**Searching crystals that contain iron for a target volume per atom**

Which of 9 crystals that contain iron has a volume per atom of 12.20 Å³, within 0.20 Å³? The volume per atom is calculated with PBEsol in VASP, one candidate at a time. For every candidate, the mean atomic mass is known in advance. The values are as follows.

<table>
<tr><th>candidate</th><th>mean atomic mass (u)</th></tr>
<tr><td>Fe8PbSbAs2 (I4mm)</td><td>77</td></tr>
<tr><td>FeCu2SnS4 (I-42m)</td><td>54</td></tr>
<tr><td>Fe3PtB4 (Pm)</td><td>51</td></tr>
<tr><td>KHf2FeO6 (Amm2)</td><td>55</td></tr>
<tr><td>TiFe2PbO6 (R3)</td><td>46</td></tr>
<tr><td>Fe2GeC4 (spinel)</td><td>33</td></tr>
<tr><td>Fe2CoPd (P4/mmm)</td><td>69</td></tr>
<tr><td>Fe2CoPd2 (I4mm)</td><td>77</td></tr>
<tr><td>Fe4SbAs3S4 (P1)</td><td>58</td></tr>
</table>

For crystals that contain iron, earlier results indicate that the mean atomic mass and the volume per atom tend to rise together: a higher mean atomic mass mostly means a larger volume per atom. The choice of candidates follows this.

For the first candidate, Fe2GeC4, the calculated volume per atom is 9.69 Å³. This is too low, so a crystal with a higher mean atomic mass is next: Fe3PtB4, whose mean atomic mass is 51 u. It gives 8.41 Å³. Against the rule of thumb, Fe3PtB4 took the result further from the target. The mean atomic mass is therefore not all that matters, and the search proceeds. With the value too low, a candidate with a higher mean atomic mass follows. Fe2CoPd, whose mean atomic mass is 69 u, gives 12.07 Å³. The crystal therefore meets the condition, and no further candidates need to be checked.